Among 14 crystals of space group Cm, the search looks for a maximum zone-centre phonon frequency without LO shift of 164.6 cm⁻¹, within 30.0 cm⁻¹. Each candidate is calculated in turn with PBEsol in the unnamed code.

The volume per atom of each candidate, known from earlier calculations:

| candidate | volume per atom (Å³) |
|---|---|
| ZrHfTi2O8 | 13.2 |
| B6AsN5 | 7.0 |
| Ga6SbAsP4 | 21.7 |
| Cu2HgSnTeSeS2 | 23.6 |
| Al2In3SbP4 | 24.9 |
| AlIn3As4 | 26.7 |
| ZnCdHg4Se6 | 27.5 |
| CdCu2SiSeS3 | 19.4 |
| Al2In4P3N3 | 18.0 |
| ZnSnTe2 | 27.5 |
| Al3GaO6 | 9.8 |
| In4BSb2P3 | 25.0 |
| HgCdSe2 | 28.5 |
| GaIn3N4 | 14.4 |

Guide for crystals of space group Cm, from earlier results: a larger volume per atom mostly comes with a lower maximum zone-centre phonon frequency without LO shift.

The first candidate is AlIn3As4. Its maximum zone-centre phonon frequency without LO shift comes out at 330.1 cm⁻¹. Above the target. A larger volume per atom is tried with HgCdSe2 (28.5 Å³), which gives 181.3 cm⁻¹. That matches the target of 164.6 cm⁻¹, so this is the crystal sought. The search ends after two runs.